There are 9 crystals that contain aluminium to choose from. We want one with a mean nearest-neighbour distance of 2.0309 Å, give or take 0.0200 Å. Each candidate is calculated in turn with SevenNet-l3i5 in SevenNet 0.13.0. The mean atomic mass of every candidate is already known. The table lists it.

| candidate | mean atomic mass (u) |
|---|---|
| ScAlGaN3 (I4mm) | 30.6 |
| Sc2ZnAl (P4/mmm) | 45.6 |
| TiAl2PbO6 (R32) | 40.5 |
| MgAl2Se4 (spinel) | 56.3 |
| AlGaIn3P3N2 (Cm) | 56.2 |
| Ta3AlC2 (P6_3/mmc) | 99.0 |
| AlGaIn2As4 (Pm) | 78.3 |
| Na4VAlO6 (F222) | 22.2 |
| Al4NiMo (I4/mmm) | 43.8 |

Earlier results give a useful hint, at least for crystals that contain aluminium. The mean atomic masses and mean nearest-neighbour distances mostly move together. So a candidate with a higher mean atomic mass likely has a larger mean nearest-neighbour distance.

The first candidate is MgAl2Se4. Its mean nearest-neighbour distance comes out at 2.5728 Å. Too high. ScAlGaN3 has a lower mean atomic mass, namely 30.6 u, so it comes next. It gives 2.0314 Å. That is close enough to 2.0309 Å. The search among the crystals ends here.